We seek the uniaxial strain along z at which GaP (zinc blende) has a minimum direct gap of 2.39 eV, within 0.01 eV. The calculations use r2SCAN in the unnamed plane-wave code. The available settings are -3, -2.5, -2, -1.5, -1, -0.5 and 0 %. No others can be used.

The first run is at 0 %. It gives 2.36 eV. An extreme setting was tried first. The value there is too low. Only one direction is left open. Setting -0.5 % is run next. It yields 2.39 eV. This is within the tolerance. The search ends.